Searching crystals that contain niobium for a chosen band gap

This search runs through 10 crystals that contain niobium, one HSE06 calculation in VASP at a time, until a band gap of 3.0 eV, within 0.2 eV, turns up. All calculations start from crystal structures that r2SCAN has already relaxed. We already know the mean atomic mass for all candidates. Here are the values.

```
candidate,structure,mean atomic mass (u)
K2TaNbO6,Fm-3m,44.80
BaSrNbAlO6,F-43m,44.08
NbO2,rutile,41.63
TaNbO5,Cmcm,50.55
NbRhGe,half-Heusler,89.48
TaNbS5,Pm,62.02
ZrNbWC3,P3m1,67.33
Sr2ScNbO6,P4/mmm,40.91
YNbO4,P2/c,40.97
NbSnPb2O6,P4/mmm,72.20
```

In earlier results for crystals that contain niobium, candidates whose mean atomic mass is higher mostly have a band gap that is smaller. This guides which one the search tries.

1. We begin with NbSnPb2O6, which gives 0.0 eV.
2. The result falls short. The next candidate, K2TaNbO6, has a lower mean atomic mass of 44.80 u and yields 3.1 eV.

After two runs, K2TaNbO6 delivers 3.1 eV and meets the target.